Here the question is which of 15 crystals of space group Pmc2_1 reaches a band gap on the k-point mesh of 2.82 eV, give or take 0.10 eV. The band gap on the k-point mesh is computed for one candidate at a time, with PBE+U in VASP. Gaps under 0.1 eV are given as zero.

Earlier calculations provide the formation energy of all candidates, listed here.

```
candidate  formation energy (eV/atom)
NaFeSnO4                        -1.95
MnFeO2F2                        -2.19
CaGdPt2B2                       -0.59
LaDyFe2O6                       -2.88
Ti2CdFeO6                       -2.64
LiLaCr2O6                       -2.52
K2MnCrF10                       -2.82
EuGe2SnP3                       -0.31
K2GdCdSb2                       -0.49
Eu2Zn3Si                        -0.34
Hf2MnCdO6                       -3.06
BaSrGd4O8                       -3.62
LaYFe2O6                        -2.87
Eu2CuAg11                       -0.11
Gd2Cd11Au                       -0.15
```

Among crystals of space group Pmc2_1, a higher formation energy has mostly gone with a smaller band gap on the k-point mesh in earlier results. This guides which candidate to try next.

Starting with NaFeSnO4, we obtain 1.89 eV. The result is too low. Going to a lower formation energy leads us to LaYFe2O6 (formation energy -2.87 eV/atom), with a result of 2.82 eV. This matches the target of 2.82 eV within the tolerance, so this crystal is the one we were looking for, found after two runs.